Screening crystals that contain rubidium for a target formation energy

The question is which of 11 crystals that contain rubidium has a formation energy of -0.79 eV/atom, within 0.06 eV/atom. The formation energy is calculated one candidate at a time with PBE+U in VASP.

The table below lists the mean atomic mass of each candidate, which is already known.

| candidate | structure | mean atomic mass (u) |
|---|---|---|
| Cs2RbCo2F9 | P6_3/mmc | 45.72 |
| RbMnCuF6 | P-1 | 35.33 |
| Rb5FeO4 | Pmn2_1 | 54.72 |
| Cs2Rb2Mn2O5 | C2/c | 56.97 |
| CsRb4Fe3O6 | I-42d | 52.74 |
| Rb3K2Mn3O6 | I-42d | 42.53 |
| CsRb2Mn3F9 | P6_3/mmc | 42.64 |
| Rb2Co2Ag4O5 | P2_1/c | 61.56 |
| Rb2ZrMn3F12 | R-3m | 36.39 |
| Cs4Rb2V2O7 | P2_1/c | 61.10 |
| Rb4Mn3CuF12 | Amm2 | 39.91 |

Within crystals that contain rubidium, the mean atomic masses and formation energies from earlier results mostly rise together. A higher mean atomic mass thus points to a higher formation energy. This guides which candidate is tried next.

The search begins with Rb3K2Mn3O6, which gives a formation energy of -1.63 eV/atom. Too low, so we move to a higher mean atomic mass. The candidate is CsRb4Fe3O6, at 52.74 u. The calculation yields -1.56 eV/atom. The target is higher than this result. A candidate with a higher mean atomic mass is therefore chosen. Cs4Rb2V2O7, at 61.10 u, gives -2.07 eV/atom. The result for Cs4Rb2V2O7 runs against the rule. Clearly mean atomic mass is not the only factor. Since the value is too low, we pick Rb2Co2Ag4O5, whose mean atomic mass is higher at 61.56 u. The calculation gives -0.81 eV/atom. This crystal fulfils the target of -0.79 eV/atom. The search is complete.